# Finding the strain along [001] under uniaxial stress at which Ru5Si3 (Pbam) reaches a target transverse strain

The question is at which strain along [001] under uniaxial stress the transverse strain of Ru5Si3 (Pbam) reaches -0.4 %, within 0.1 %. We answer it with LDA calculations in VASP 6.6.1. Any run has to use one of -2.4, -1.2, +1.2 and +2.4 %. Settings in between are not available.

Starting from -1.2 %, we obtain 0.5 %. So far the result is too high. The physics helps here: a crystal that is stretched in one direction usually shrinks across it. Following that, we run +2.4 % and obtain -0.8 %. Fit a straight line to the last two results and the target lands at roughly +1.3 %. At +1.2 %, the nearest setting, we get -0.4 %. The result matches -0.4 % within the tolerance, which ends the search after three runs.